### Finding the strain along [111] under uniaxial stress that gives CdTe (zinc blende) a chosen band gap

Calculations with HSE06@PBE in GPAW seek the strain along [111] under uniaxial stress at which the band gap of CdTe (zinc blende) equals 1.215 eV, within 0.008 eV. The geometries come from an earlier relaxation with PBE. Runs can be made at -4.5, -3, -1.5 and 0 % only.

A first calculation at 0 % yields 1.260 eV. A result that is too high at an extreme setting leaves settings on one side only. The search therefore continued with -3 %. This run gave 1.163 eV.

A straight line through the last two runs reaches the target at about -1.4 %. The nearest available setting is -1.5 %. It gives 1.216 eV. The value is within the tolerance of the target, so the search stopped.